**Films that contain oxygen: search for a given electron affinity**

We searched 10 films that contain oxygen for one with an electron affinity of 5.34 eV (within 0.20 eV). Candidates were calculated one after another with HSE06 in the unnamed plane-wave code. We did not relax the structures again. They had been relaxed earlier with LDA. The table below lists the band gap of each candidate, taken from earlier calculations.

```
candidate,crystal structure,film,band gap (eV)
La2YScO6(010),Cm,3.7 Å,4.25
CdO(10-10),wurtzite,15.5 Å,1.17
LuTaO4(010),Pc,10.1 Å,5.43
Sr2HfSnO6(100),I4/m,11.3 Å,4.44
TiO2(110),C2/m,10.6 Å,4.43
LaYO3(001),C2/m,5.7 Å,4.53
Ga2O3(001),C2/m,22.3 Å,3.02
ZrTi3O8(100),Cmmm,9.7 Å,3.08
ScInO3(11-20),R-3,10.7 Å,3.91
CaMoO4(001),I4_1/a,5.5 Å,5.22
```

For films that contain oxygen, earlier results indicated that the electron affinity is mostly smaller where the band gap is larger. The choice was guided by this. First calculated was LuTaO4(010), with an electron affinity of 3.00 eV. The result fell short of the target, so we went to ZrTi3O8(100), whose band gap of 3.08 eV is smaller. It gave 5.30 eV. It was within the tolerance, so this crystal was the one sought and the search stopped.